## A target maximum atomic spin moment among crystals that contain aluminium

The candidates are 14 crystals that contain aluminium. The goal is a maximum atomic spin moment of 4.67 μB, within 0.20 μB. Each candidate is calculated separately with PBE+U in VASP. The table below gives the known volume per atom of each candidate. The values are taken from earlier calculations.

```
candidate	volume per atom (Å³)
Y2Al2Co2O9 (Pbam)	12.32
MnAlAg2F7 (Ima2)	13.88
Gd2AlNi7P3 (I-4m2)	14.03
NaEu2AlP3 (C2/m)	23.65
LiAlNi3O5 (C2/m)	8.90
V2AlF9 (Cmcm)	14.91
Al2NiF9 (Cmcm)	13.16
CsCrAlO4 (Imm2)	18.52
VAlFeO4 (Imma)	10.71
Gd2Al4Ga8Pd (P4/nbm)	19.20
Gd3AlFe2Ge2 (Cmcm)	20.63
MnAl2O4 (spinel)	10.21
EuAl9Ni3 (R32)	16.61
EuAlIn6Pt2 (I4/mmm)	23.59
```

Earlier results for crystals that contain aluminium show that those with a larger volume per atom mostly have a larger maximum atomic spin moment. This guides the choice of candidates. Y2Al2Co2O9 is calculated first. It gives 2.92 μB. The value is too low. EuAl9Ni3 is calculated next, because its volume per atom of 16.61 Å³ is larger. The result is 6.68 μB. A linear estimate from the last two results points to a volume per atom of about 14.32 Å³. The closest remaining candidate is Gd2AlNi7P3, with 14.03 Å³. Its result is 6.88 μB. For Gd2AlNi7P3, the value went the wrong way. The volume per atom alone does not determine the result. The search goes on. Since the value is too high, the next crystal needs a smaller volume per atom. Al2NiF9 has a volume per atom of 13.16 Å³. Its calculated value is 2.35 μB. This result is too low. The next candidate therefore has a larger volume per atom. It is MnAlAg2F7, with a volume per atom of 13.88 Å³. Its result is 4.68 μB. Its result matches the target of 4.67 μB within the tolerance. This crystal is the one sought.